On the choice of strain along [111] under uniaxial stress that gives Rh (fcc) a desired Fermi velocity

Calculations with revTPSS in VASP 6.6.1 are used to determine the strain along [111] under uniaxial stress at which Rh (fcc) attains a Fermi velocity of 6.23 ×10⁵ m/s, to within 0.01 ×10⁵ m/s. The search is confined to the settings -1.2, 0, +1.2 and +2.4 %, since these are the only ones at which a run can be made.

The search opens with a run at +2.4 %, which gives 6.00 ×10⁵ m/s.

Since the first run used a boundary setting and fell short of the target, there was no choice about the direction in which to proceed. The following run, with 0 %, gave 6.23 ×10⁵ m/s. This lies within the tolerance, and the search ends here.